For Bi2TeO2 (R3m), the pressure is varied until the change in volume per atom comes within 0.400 % of -9.241 %, with each setting calculated in VASP 6.6.1 at the rev-vdW-DF2 level. The available settings are limited to 2, 4, 6 and 8 GPa, and no runs are possible at other values.

The initial setting is 8 GPa, for which the calculation gives -11.447 %.

Because the first run was placed at the end of the available range and its value was too low, the search is restricted to the settings on one side. The next run uses 4 GPa, and -7.133 % is obtained.

A linear estimate places the target at about 6.0 GPa. Since 6 GPa is the nearest setting available, the next run is made there, with a result of -9.470 %.

This result is accepted as within the tolerance, and the search is concluded.